The question addressed here is at which biaxial strain in the (010) plane the density of Ag2Te (P2_1/c) reaches 8.44 g/cm³, within 0.01 g/cm³, and calculations with VASP at the r2SCAN level are used to answer it. It should be kept in mind that the available settings are limited to -4.5, -3, -1.5 and 0 %.

The opening run is made at 0 % and returns 8.25 g/cm³.
The result so far was too low, and since stretching a crystal usually lowers its density, the next run used −1.5 %, which gave 8.35 g/cm³.
Linear estimation from the two most recent results places the target near −2.9 %. The closest setting on offer is −3 %, where the result is 8.44 g/cm³.
This value is within the tolerance of the target, so no further runs were needed, and the search was complete after three runs.